**Tuning the volume per atom of LaTaSi2O8 (I-4m2) by pressure**

For LaTaSi2O8 (I-4m2), which pressure gives a volume per atom of 11.606 Å³ within 0.020 Å³? Calculations with PBEsol in VASP 6.6.1 decide. Runs can be made only at 0, 2.5, 5 and 7.5 GPa.

First run, at 0 GPa: 11.753 Å³. It is known that pressure lowers the volume per atom. With the value too high, the search moves to 5 GPa, which gives 11.469 Å³. The last two runs, joined by a straight line, put the target near 2.6 GPa. Run at 2.5 GPa, the closest available: 11.605 Å³. That meets the target of 11.606 Å³ within the tolerance, so no further run is needed.